# A crystal with a specified ionisation energy from among films that contain iodine

Among 12 films that contain iodine, we searched for one with an ionisation energy of 5.661 eV, within 0.100 eV, calculating one candidate at a time with VASP 6.6.1 at the HSE06 level. All calculations were carried out on structures that had been relaxed beforehand using PBEsol.

For each candidate, the table below gives the band gap obtained in earlier calculations.

| candidate | crystal structure | film | band gap (eV) |
|---|---|---|---|
| Cs2KI3(001) | – | 10 Å, Cs at the surface | 4.527 |
| Li3ICl2(100) | I4/mmm | 3.9 Å | 4.412 |
| RbI(110) | CsCl type | 18.5 Å | 4.224 |
| BaIF(100) | P4/nmm | 6.9 Å | 4.071 |
| Sr2IN(11-20) | R-3m | 7.9 Å | 1.638 |
| SrEuAsI(11-20) | R3m | 4.5 Å | 1.657 |
| Cs2PtI2Br4(110) | – | 8 Å, I at the surface | 1.748 |
| Cs2IF(100) | P4/mbm | 8.7 Å | 3.256 |
| Na3I2Br(11-20) | P-6m2 | 6.5 Å | 4.501 |
| CsPbI3(010) | Pnma | 9.5 Å | 3.499 |
| InI(001) | Cmcm | 11.7 Å | 1.978 |
| AgBiPI(11-20) | R3m | 8.1 Å | 1.183 |

Earlier results for films that contain iodine show that those with a larger band gap mostly have a higher ionisation energy. This guides the choice among the candidates.

We began with Li3ICl2(100), whose ionisation energy comes out as 6.111 eV.

As the result is too high, BaIF(100) was taken next because of its smaller band gap, 4.071 eV, and it gives 5.467 eV.

On a linear estimate, the target should be met at a band gap near 4.174 eV. RbI(110), with a band gap of 4.224 eV, is the nearest of the remaining crystals and gives 5.631 eV.

As this value agrees with 5.661 eV within the tolerance, this is the crystal sought, and the search ends here.